**Finding the share of La replaced by Y that gives LaAlO3 (cubic perovskite) the wanted band gap**

For LaAlO3 (cubic perovskite), the band gap should come to 3.18 eV, within 0.03 eV, and the task is to find the share of La replaced by Y that does this. Calculations are made with PBE in VASP. All structures had first been relaxed using PBEsol. Runs are possible only at the following settings: 0, 25, 50, 75 and 100 %.

The first run, at 0 %, gives 3.54 eV. The value from the first run, taken at an end of the range, was too high. The settings left to try all lie on the same side of it. Of these, 25 % is next, with a result of 3.36 eV.

A linear estimate from the last two points puts the target near 50 %. I run at 50 %, the closest setting, and get 3.17 eV. With this result inside the tolerance, the search is complete after three runs.